The task was to find, by calculation with PET-OMAD-S in UPET, the biaxial strain in the (001) plane at which Ga3Pd7 (C2/m) has a mean nearest-neighbour distance of 2.48 Å within 0.01 Å. I should say that runs are possible at -3, -2, -1 and 0 % and at nothing in between.

The first setting tried was -2 %, and it gave 2.50 Å. Up to now the value is too high. It is known that stretching a crystal usually moves its atoms apart. Following that, the search moves on to -3 %, where the result is 2.48 Å. That meets the target within the tolerance, so there was no need to go further. In all, the search used two runs.